Which strain along [11-20] under uniaxial stress gives WS2 (R3m) a transverse strain of -0.34 % within 0.03 %? Calculations with PBE+D3(BJ) in VASP answer this. Runs are restricted to -1.6, -0.8, +0.8 and +1.6 %, with no intermediate settings possible.

A first calculation at +0.8 % returns -0.17 %. The search moves to +1.6 %, because the value is too high and a crystal that is stretched in one direction usually shrinks across it. The result there is -0.33 %. That matches the target of -0.34 % within the tolerance, and the search stops here.